**Finding the pressure that gives Ge5Se3S2 (C2/m) a set lattice parameter c**

The task was to find the pressure that brought the lattice parameter c of Ge5Se3S2 (C2/m) to 9.639 Å, within 0.004 Å. Calculations were done with PBE in CP2K. Runs were possible only at 0, 0.5, 1 and 1.5 GPa.

At 0 GPa, the first result was 9.668 Å. Because pressure usually shortens the lattice parameters, and the value so far was too high, we moved to 1 GPa. It gave 9.614 Å. A linear estimate from the last two runs put the target near 0.54 GPa, so we ran at 0.5 GPa, the closest setting available. It gave 9.641 Å. This met the target of 9.639 Å within the tolerance after three runs in total.